# Matching a given band gap among crystals of four elements

Calculations with AK13 in VASP are used to identify, among 14 crystals of four elements, a crystal with a band gap of 3.02 eV, within 0.10 eV. Candidates are taken one at a time. These calculations used structures relaxed in advance with PBEsol.

The mean atomic mass of each candidate is already known and is listed below.

```
candidate,structure,mean atomic mass (u)
ScAl2InN4,P3m1,33.72
BiSbTe2Se2,Cm,123.98
Ba2TiSnO6,Fm-3m,53.72
GaCd2AgTe4,I-42m,114.10
Li3Al2GaO6,C2/m,20.04
Ba2HfTiO6,Fm-3m,59.70
Ba2TiPbO6,Fm-3m,62.57
In2Cu2Te3S,C2,96.45
Al2GaInN4,P3m1,36.82
Ba2ZrTiO6,Fm-3m,50.97
In2Au2Te3S,C2,129.81
Al2InBN4,P3m1,29.45
YAl2InN4,P3m1,39.21
Ca2GaAgTe4,I-42m,96.02
```

In selecting candidates, use was made of the observation that crystals of four elements with a higher mean atomic mass mostly have a smaller band gap, according to earlier results.

The search begins with In2Au2Te3S, which gives 0.64 eV. The result lies below the target, so Ba2HfTiO6, whose mean atomic mass is lower at 59.70 u, is calculated next. It yields 2.99 eV. Ba2HfTiO6 meets the target with 2.99 eV, after two runs.